The aim here is to find the biaxial strain in its plane at which Mo2Se3S (single layer) has a mean nearest-neighbour distance of 2.5123 Å, within 0.0010 Å, using GFN1-xTB calculations in tblite. The permitted settings are fixed at -1.6, -0.8, 0, +0.8 and +1.6 %, and no other values can be requested.

We start at -1.6 %, which gives 2.4997 Å.

Because stretching a crystal usually moves its atoms apart and the current value is too low, the workflow selects 0 % as the next setting. It returns 2.5121 Å.

The run at 0 % gives 2.5121 Å, which is close enough to 2.5123 Å. In total, two runs were needed.